Product of resistivity and mean free path of Ag (hcp) as a function of strain along [1-100] under uniaxial stress

At what strain along [1-100] under uniaxial stress does the product of resistivity and mean free path of Ag (hcp) reach 8.370 ×10⁻¹⁶ Ω m², within 0.008 ×10⁻¹⁶ Ω m²? Calculations with PBEsol in VASP answer this. For this search, the available settings are 0, +1, +2 and +3 %. Values in between cannot be calculated.

At 0 %, the first run gives 8.213 ×10⁻¹⁶ Ω m². The first run used the setting at one end of the range. Its result was too low. Only settings on one side remain, so +1 % comes next. It gives 8.257 ×10⁻¹⁶ Ω m².

Next comes a linear estimate. The last two runs point to about +3.6 %. At +3 %, the closest setting, the result is 8.370 ×10⁻¹⁶ Ω m². The search ends at +3 %. Its value of 8.370 ×10⁻¹⁶ Ω m² lies within the tolerance. Total: three runs.

Below, the same runs are shown as a table, from first to last.

| strain (%) | resistivity × mean free path (×10⁻¹⁶ Ω m²) |
|---|---|
| 0 | 8.213 |
| 1 | 8.257 |
| 3 | 8.370 |